So we have 17 crystals of the Cu3Au type to pick from. Target Young's modulus: 56.54 GPa, tolerance 10.00 GPa. Calculations are MACE-MPA-0 in MACE, one crystal at a time. Each candidate has a known volume per atom from earlier calculations. They are listed below.

| candidate | volume per atom (Å³) |
|---|---|
| Pd3Ir | 14.948 |
| La3Pb | 32.687 |
| ScGa3 | 17.563 |
| AlPt3 | 15.094 |
| Al3Pt | 14.752 |
| HfIr3 | 15.671 |
| NbPt3 | 15.980 |
| TaPt3 | 15.862 |
| Au3Pt | 17.415 |
| NbNi3 | 12.617 |
| Ag3Ru | 17.080 |
| NbCo3 | 12.162 |
| VPt3 | 15.108 |
| Co3Pt | 12.264 |
| PdPt3 | 15.538 |
| Ti3Au | 16.824 |
| NiMo3 | 14.437 |

For crystals of the Cu3Au type, a larger volume per atom mostly goes with a lower Young's modulus. That is what earlier results show. So it guides our choice.

1. For AlPt3, the Young's modulus is 230.80 GPa. That's our starting point.
2. That's above the target. We go for a larger volume per atom: ScGa3, with 17.563 Å³. Result: 110.67 GPa.
3. Above target. Next is La3Pb, whose volume per atom is larger, at 32.687 Å³. We get 53.26 GPa.

So this is the crystal we were looking for.